Matching a target density within crystals of space group Cmmm

Which of 13 crystals of space group Cmmm has a density of 4.98 g/cm³, within 0.20 g/cm³? We calculate the density one candidate at a time with PBE in VASP.

We already know the mean atomic mass of all candidates, as the following table shows.

| candidate | mean atomic mass (u) |
|---|---|
| MgZn2TeSe2 | 73 |
| Ti2P2Te | 57 |
| PtB | 103 |
| SmZn3I2 | 100 |
| Ti3SiO8 | 25 |
| In3As | 105 |
| KPd2Se2I | 89 |
| MgZn5O6 | 37 |
| Si3Sn | 51 |
| TbMo | 127 |
| Mg3ZnS4 | 33 |
| GeSn5 | 111 |
| NbSnSe4 | 88 |

Among crystals of space group Cmmm, a higher mean atomic mass mostly goes with a higher density, according to earlier results. The search uses this to pick candidates.

Our first calculation, for Si3Sn, yields a density of 4.59 g/cm³. The result is too low, so we move to a crystal with a higher mean atomic mass: Ti2P2Te, with 57 u. It gives 5.06 g/cm³. The result identifies this crystal as the one sought, which completes the search.